## How the mean nearest-neighbour distance of GaAgTe2 (I-42d) depends on pressure: status of the search

The aim of this search is the pressure that brings the mean nearest-neighbour distance of GaAgTe2 (I-42d) to 2.664 Å within 0.002 Å. All runs use MACE-MPA-0+D3(BJ) in MACE. My runs are restricted to 0, 0.5, 1 and 2 GPa.

My first calculation was at 0 GPa. The result is 2.672 Å. The value so far was too high. Since pressure usually brings the atoms closer together, I moved to 0.5 GPa, on the side this points to, and obtained 2.663 Å. With that, the target of 2.664 Å is met within the tolerance, after two runs in total.